Target: a maximum zone-centre phonon frequency without LO shift of 324.0 cm⁻¹ for ZnPbP2 (I-42d), to within 0.8 cm⁻¹, by varying the biaxial strain in the (001) plane. Calculations were done with PBEsol in the unnamed code. Calculations can only be run at the following settings: 0, +1, +2 and +3 %.

A first calculation at 0 % yields 334.4 cm⁻¹. Starting from an extreme setting gave a value above the target. That leaves only the settings on one side, and +2 % comes next, at 323.6 cm⁻¹. At +2 % the result, 323.6 cm⁻¹, meets the target. The search needed two runs. By interpolation, the value 324.0 cm⁻¹ itself lies at about +1.93 %.